Aim of this experiment: find the strain along [11-20] under uniaxial stress that brings the band gap of HfSeS (P3m1) to 0.555 eV (tolerance 0.004 eV). Method: PBE+D3(BJ), as implemented in VASP 6.6.1. Each run must use one of the settings -1, 0, +1 and +2 %. Other settings are not available.

The first run, at 0 %, gives 0.540 eV. That is too low. With one run we cannot tell which way to go, so a second run is made at -1 %. It gives 0.416 eV. Since the result moved away from the target, we switch sides and run at +1 %, which yields 0.554 eV. With this, the target of 0.555 eV is met within the tolerance, and the search stops.